Task: find the biaxial strain in the (010) plane at which the strain normal to the plane of InAg2Sn (Cmmm) reaches -1.9 % within 0.2 %, using r2SCAN calculations in VASP. The calculations can be run at -2, -1, +1 and +2 % and at no other setting.

Start at -2 %, which gives 1.8 %.

So far the value is too high, and a crystal that is stretched in a plane usually gets thinner across it. This points to +1 %, giving -0.9 %.

The last two runs, joined by a straight line, point to about +2.1 %. At +2 %, the closest available, the result is -1.9 %.

This matches -1.9 % within the tolerance. The search ends after three runs.

In order, the runs were as follows.

```
strain (%)  normal strain (%)
-2                        1.8
1                        -0.9
2                        -1.9
```